This section searches for the biaxial strain in the (0001) plane that brings the density of Ge3N4 (P6_3/m) to 5.140 g/cm³, to within 0.010 g/cm³, using MACE-MPA-0+D3(BJ) calculations in MACE. Only the settings 0, +1, +2 and +3 % are available for runs.

The first run, at 0 %, gives 5.212 g/cm³. It is known that stretching a crystal usually lowers its density. As the value obtained so far is too high, the search moves to +1 %, and the result there is 5.143 g/cm³. This is within the tolerance of the target, so the search ends after two runs.